Finding the strain along [0001] under uniaxial stress that gives B5As2P3 (R3m) a chosen volume per atom

What strain along [0001] under uniaxial stress gives B5As2P3 (R3m) a volume per atom of 12.20 Å³, within 0.03 Å³? PBEsol calculations in VASP provide the answer. The choice is limited to -3, -1.5, 0, +1.5 and +3 %, since runs are possible only there.

At 0 %, the first run gives 12.37 Å³. −1.5 % comes next and gives 12.22 Å³. It was chosen because the value so far is too high and stretching a crystal usually gives it more volume. The result is within the tolerance, and no further run is needed.